The task: find the biaxial strain in the (001) plane at which ZnSe (zinc blende) has a volume per atom of 23.936 Å³, give or take 0.020 Å³. Each trial is a PBE calculation run in Quantum ESPRESSO 7.5. Only the settings 0, +0.8, +1.6 and +2.4 % are open to us, so we work with these.

As a starting point we take 0 %, which gives 23.537 Å³. The current value is too low, and stretching a crystal usually gives it more volume. Both together point to +0.8 % as the next setting. Running it gives 23.695 Å³. Since the last change went the right way but not far enough, the next setting is +1.6 %. It gives 23.856 Å³. That step helped but fell short. Going on to +2.4 % gives 23.943 Å³. That is close enough to the target of 23.936 Å³, and we can stop.